The aim was to find the strain along [001] under uniaxial stress at which the volume per atom of Ba3SrNi4O8 (Imm2) reached 15.084 Å³, within 0.005 Å³. This was done with PBEsol calculations in GPAW 26.7.0. Runs were possible at -1, -0.5, 0, +0.5 and +1 % and at no intermediate or further settings.

A first run was made at 0 % and gave 15.025 Å³. At this stage the result was too low. It is known that stretching a crystal usually gives it more volume, so the search moved to +1 %. There the value was 15.082 Å³. The search was therefore finished, having reached 15.084 Å³ within the tolerance.